We searched 12 crystals of space group R-3m for an elastic constant C12 of 150 GPa within 5 GPa, running PBEsol in the unnamed plane-wave code on one candidate at a time. From earlier calculations, the candidates had the following values of mean nearest-neighbour distance:

```
candidate,mean nearest-neighbour distance (Å)
LiSbSe2,2.798
LiAsSe2,2.697
PdIrO2,2.005
InCd2N,2.516
HfNbB2,2.318
Nb2Fe3Mo,2.523
Hf2Ta3C5,2.239
Sc2TeSe,2.733
AgSnBi,2.823
Zr3Mo2,2.738
SnPb6Te7,3.205
Zn3Ga2,2.615
```

For crystals of space group R-3m, a larger mean nearest-neighbour distance had mostly come with a lower elastic constant C12 in earlier results, so the search followed that trend.

The search began with InCd2N, at 47 GPa.

The result was below the target, so PdIrO2 came next, at a smaller mean nearest-neighbour distance of 2.005 Å. It gave 146 GPa.

This was the crystal being looked for, and the search ended there.